Finding a crystal with a chosen band gap among crystals that contain boron

Using LDA calculations in GPAW, one crystal at a time, we look among 13 crystals that contain boron for a band gap of 4.42 eV, within 0.20 eV. The calculations were done on structures relaxed beforehand with a separate method, rev-vdW-DF2.

The table below gives the mean atomic mass of each candidate, which is known in advance.

```
candidate         mean atomic mass (u)
AlB3P2N2 (Cm)                       19
AlBN2 (Cmm2)                        16
B6SbN5 (P-62m)                      21
BN (zinc blende)                    12
AlB5P3N3 (P-6m2)                    18
Al2BN3 (Amm2)                       18
Al2GaBN4 (P3m1)                     24
Ga2InB3P6 (P3m1)                    39
BN (wurtzite)                       12
AlB3As4 (Pmm2)                      45
Al2B3PN4 (Cm)                       17
InB3As2N2 (Pmm2)                    41
InBSbN (P3m1)                       65
```

For crystals that contain boron, earlier results indicate that mean atomic mass and band gap mostly run against each other. A higher mean atomic mass tends to mean a smaller value of band gap, and we let this steer the search.

We start with B6SbN5, for which the calculation gives 0.00 eV. Since the result is too low, we choose BN (zinc blende), whose mean atomic mass of 12 u is lower. The calculation gives 4.40 eV. This is the crystal we were looking for, and it took two runs to find it.